Which of these 9 crystals that contain bismuth comes to a formation energy of −1.271 eV/atom, within 0.040 eV/atom? Each is calculated in turn with PBE+D3(BJ) using Quantum ESPRESSO. The table lists the mean nearest-neighbour distance of every candidate, taken from earlier calculations.

```
candidate,mean nearest-neighbour distance (Å)
AuBi2 (fluorite),3.02
BiSe (rock salt),3.04
BiI (P6_3/mmc),3.23
BiBr3 (C2/m),2.88
BiSbS3 (C2/m),2.57
Bi2Sb4Te5Se (P3m1),3.03
BiBr3 (P-3),2.88
BiSCl (Pnma),2.74
KBiO2 (P4mm),2.33
```

Earlier results for crystals that contain bismuth show that those with a larger mean nearest-neighbour distance mostly have a higher formation energy. This guides the choice among the candidates.

The calculation for Bi2Sb4Te5Se, the first candidate, gives −0.155 eV/atom. The result is above the target. We turn to KBiO2, whose mean nearest-neighbour distance is smaller at 2.33 Å, and obtain −1.245 eV/atom. This crystal is therefore the one sought, and the search ends after two runs.